## A hunt through crystals of four elements for a target Debye temperature

Among 12 crystals of four elements, we calculate the Debye temperature of one candidate at a time with HSE06 in VASP, looking for one within 10 K of 447 K. The table below collects the volume per atom of each candidate, taken from earlier calculations.

```
candidate            volume per atom (Å³)
GaWBiO6 (P312)                      12.72
NbAlPb2O6 (Fm-3m)                   11.99
CaMg2AsP (P3m1)                     22.39
Nb4Co4SiGe3 (P-43m)                 14.77
Al4SeCN2 (I-42m)                    13.08
Mg2SiSnAs4 (I-4)                    25.40
Ga2CdSiAs4 (I-42m)                  23.45
Zr2SiGeO8 (I-4m2)                   11.30
AlCd2AgTe4 (I-42m)                  33.07
MgZrAlIr (F-43m)                    16.41
Sr2LuFeO6 (Fm-3m)                   12.70
Sr2NbAlO6 (Fm-3m)                   11.74
```

For crystals of four elements, earlier results show that volume per atom and Debye temperature tend to move in opposite directions: a larger volume per atom mostly means a lower Debye temperature. We use this to pick the next candidate.

We start with Al4SeCN2, which comes out at 716 K.

The result is above the target, so we turn to a crystal with a larger volume per atom, namely Mg2SiSnAs4 (25.40 Å³), which gives 302 K.

A straight line through the last two results puts the target at a volume per atom of about 21.09 Å³. Of the crystals left, CaMg2AsP comes closest, at 22.39 Å³, and it gives 446 K.

That matches the target of 447 K, so this crystal is the one the search was after.